### A target band gap among crystals of three elements

Calculations with PBEsol in GPAW search 9 crystals of three elements for a band gap of 0.4 eV, within 0.1 eV. One candidate is calculated at a time. The crystal structures had been relaxed with PBE before these calculations. The table lists the candidates with their known mean atomic mass.

| candidate | structure | mean atomic mass (u) |
|---|---|---|
| Mg2As2O7 | C2/m | 28 |
| MnCdTe2 | I-42d | 106 |
| Co2SO | R-3m | 41 |
| ZrWO5 | Pmm2 | 51 |
| NiPtSn2 | P-3m1 | 123 |
| Zn2CdS3 | Cmc2_1 | 57 |
| CoAuSi2 | Pmn2_1 | 78 |
| Zr3GeO8 | Immm | 40 |
| ZnSiO3 | C2/m | 28 |

For crystals of three elements, earlier results link a higher mean atomic mass with a smaller band gap in most cases. The choice of the next candidate followed this rule.

NiPtSn2 is calculated first. Its band gap comes out as 0.0 eV. The result is below the target. So the next candidate has a lower mean atomic mass: MnCdTe2, at 106 u. It gives 0.4 eV. This crystal is the one sought. The search needed two runs in total.